The target is a lattice parameter c of 7.280 Å for Cd2TeSe (P3m1), within 0.010 Å. To find the pressure that gives it, runs with PBEsol in SIESTA 5.4.2 were made. For this search, the permitted settings are 0, 2, 4 and 8 GPa and no others.

Starting at 8 GPa, the calculation yields 7.008 Å. So far the value is too low. Since pressure usually shortens the lattice parameters, the next setting lies on the side that corrects this, and 2 GPa gives 7.200 Å. From a linear estimate through the last two runs, the target lies at about -0.5 GPa. The closest setting, 0 GPa, gives 7.285 Å. Since the result falls within the tolerance of the target, the search ends.

For reference, the complete set of runs is tabulated here in chronological order.

| pressure (GPa) | c (Å) |
|---|---|
| 8 | 7.008 |
| 2 | 7.200 |
| 0 | 7.285 |